**Finding the pressure that gives Si4Ge2SnC3 (R3m) a chosen volume per atom**

For Si4Ge2SnC3 (R3m), the volume per atom is to reach 14.697 Å³, within 0.040 Å³. The pressure needed for this is found with PET-MAD-S 1.6 calculations in UPET 0.3.1. The calculations cover only the settings 0, 2, 4, 6 and 8 GPa.

The first setting is 0 GPa. It gives 15.385 Å³. The next run uses 4 GPa and gives 14.914 Å³. This choice follows from the last result, which was too high, and from the fact that pressure lowers the volume per atom. A straight line through the last two points crosses the target at about 5.8 GPa. The run at 6 GPa, the nearest setting, gives 14.706 Å³. With this, the target is reached. Three runs were needed in total.

For reference, the runs are listed below in the order in which they were made.

```
pressure (GPa)  volume per atom (Å³)
0                             15.385
4                             14.914
6                             14.706
```